## Searching crystals of space group P2/m for a given mean nearest-neighbour distance

The question was which of 12 crystals of space group P2/m has a mean nearest-neighbour distance of 2.097 Å, within 0.070 Å. I calculated the mean nearest-neighbour distance one candidate at a time with PBE+D3(BJ) in CP2K 2026.2.

Here are the known values of the mean atomic mass for all the candidates.

\begin{tabular}{lr}
\hline
candidate & mean atomic mass (u) \\
\hline
LiBiH4O4 & 28.39 \\
InAg7O4 & 77.83 \\
MgAlSe2I & 67.23 \\
MgInTe2I & 104.25 \\
GaCuCl4 & 45.84 \\
AuBiH4O4 & 47.40 \\
SnPbI4 & 138.92 \\
NaMgHCl2 & 23.84 \\
MgInS2I & 66.03 \\
CuSbCl4 & 54.52 \\
NaMgHI2 & 60.42 \\
CuBiH4O4 & 34.06 \\
\hline
\end{tabular}

The guide here was a trend from earlier results for crystals of space group P2/m, in which a higher mean atomic mass mostly comes with a larger mean nearest-neighbour distance. Starting with CuBiH4O4, I got a mean nearest-neighbour distance of 1.236 Å. Since the result was too low, I moved to a crystal with a higher mean atomic mass, InAg7O4 (77.83 u), and got 2.110 Å. That puts it within the tolerance, so I stopped the search with this crystal.